The question is which of 10 sheets that contain phosphorus has an ionisation energy of 4.915 eV, within 0.030 eV. The ionisation energy is calculated for one candidate at a time with LDA in GPAW. The following table gives, for each candidate, the band gap taken from earlier calculations.

```
candidate            form  band gap (eV)
B3P2N            2 layers          0.184
ZrHfP2I2     single layer          0.847
B2PN         single layer          1.559
BP               3 layers          0.564
AlP          single layer          2.263
MnSnP2Se6    single layer          0.466
GaP          single layer          1.278
MnSnP2Se4S2  single layer          0.490
MnSnP2Se5S   single layer          0.460
MnSnP2S6     single layer          0.669
```

For sheets that contain phosphorus, the ionisation energy is mostly higher where the band gap is larger, according to earlier results. This relation informs the selection. Beginning with MnSnP2S6, the calculation yields an ionisation energy of 5.360 eV. As the value is too high, a candidate with a smaller band gap is selected, namely B3P2N, with 0.184 eV. Its result is 4.677 eV. On a linear estimate from the last two results, the target corresponds to a band gap of about 0.353 eV. The nearest remaining candidate is MnSnP2Se5S, with 0.460 eV. It gives 4.928 eV. The crystal thus meets the target of 4.915 eV, and the search concludes.